Which of the crystals with the fluorite structure reaches a target lattice parameter a

We search among 10 crystals with the fluorite structure for one with a lattice parameter a of 3.95 Å within 0.08 Å, computing one candidate at a time with PBE in VASP.

The following table gives the known mean atomic mass of each candidate:

```
candidate  mean atomic mass (u)
GaP2                         44
TlAs2                       118
IrF2                         77
BeH2                          4
GaAs2                        73
InAs2                        88
MgH2                          9
CdH2                         38
CuO2                         32
AlAu2                       140
```

The choice follows a trend seen in earlier results for crystals with the fluorite structure. Those with a higher mean atomic mass mostly also have a larger lattice parameter a.

We begin with CuO2 and find 4.83 Å.

This is too high, so we take a crystal with a lower mean atomic mass next: BeH2, whose mean atomic mass is 4 u. It gives 3.95 Å.

That is within the tolerance, so the search has found its crystal.